Target: an electronic permittivity of 5.2 ± 0.1, among 8 crystals that contain nitrogen. Each electronic permittivity is calculated individually with r2SCAN in the unnamed plane-wave code. The minimum direct gap of each candidate is known from earlier calculations:

| candidate | structure | minimum direct gap (eV) |
|---|---|---|
| Ge3N4 | P31c | 2.82 |
| Si5GeN8 | I-4 | 4.47 |
| Si3N4 | I-43d | 4.92 |
| GaAlN2 | R-3m | 3.58 |
| Al2InN3 | P3m1 | 1.59 |
| Al2InN3 | P6_3mc | 1.72 |
| YSc3InN5 | R3m | 1.71 |
| Mg3N2 | R-3c | 1.82 |

Earlier results for crystals that contain nitrogen show that those with a larger minimum direct gap mostly have a lower electronic permittivity. This guides the choice of the next candidate.

The first candidate is Ge3N4, with an electronic permittivity of 4.8. The result is below the target. We move to a smaller minimum direct gap and try Al2InN3 (P6_3mc) (1.72 eV), which gives 5.1. This is the crystal the search was looking for.